Calculations with PBE in GPAW serve to establish the pressure at which Co4SnP (P-6m2) attains a density of states near the Fermi level of 0.98 states/eV per atom, within 0.01 states/eV per atom. The available runs are restricted to the settings 0, 4, 8 and 16 GPa.

The first run, at 8 GPa, gives 0.96 states/eV per atom. The result lies below the target. To establish the direction, a second calculation is carried out at 4 GPa, which yields 0.98 states/eV per atom. The value is within the tolerance of the target, so the search stops here, after two runs in total.